Which of 9 films with (10-10) faces has an electron affinity of 2.21 eV, to within 0.09 eV? To find out, the electron affinity is calculated for one candidate at a time with r2SCAN in GPAW. Here are the candidates alongside their band gap, as found in earlier calculations.

| candidate | crystal structure | film | band gap (eV) |
|---|---|---|---|
| CsCdBr3(10-10) | P6_3/mmc | 6.6 Å | 3.897 |
| ZnO(10-10) | wurtzite | 8.5 Å | 1.398 |
| InP(10-10) | wurtzite | 10.8 Å | 1.358 |
| Cs2MgCdBr6(10-10) | P-3m1 | 6.6 Å | 4.186 |
| CsICl2(10-10) | R-3m | 3.6 Å | 3.223 |
| Cd3TeSe2(10-10) | P6_3mc | 3.8 Å | 1.883 |
| HgSe(10-10) | P3_121 | 6.2 Å | 1.319 |
| Ga6SbAs5(10-10) | P31m | 12.1 Å | 1.326 |
| SiC(10-10) | P6_3mc | 10.7 Å, H-capped | 2.989 |

Previous results for films with (10-10) faces suggest a useful rule: where the band gap is larger, the electron affinity is mostly smaller. The search makes use of this.

For Ga6SbAs5(10-10), the first crystal calculated, the electron affinity is 3.84 eV. Since the value is above the target, a crystal with a larger band gap comes next. CsICl2(10-10), whose band gap is 3.223 eV, yields 3.64 eV. Too high, so we turn to a larger band gap, choosing Cs2MgCdBr6(10-10) (4.186 eV), which gives 1.89 eV. From the last two results, the linear estimate is a band gap of about 4.010 eV. CsCdBr3(10-10) comes nearest among those not yet tried, with 3.897 eV, and gives 2.15 eV. This is the crystal being sought, so the search ends here.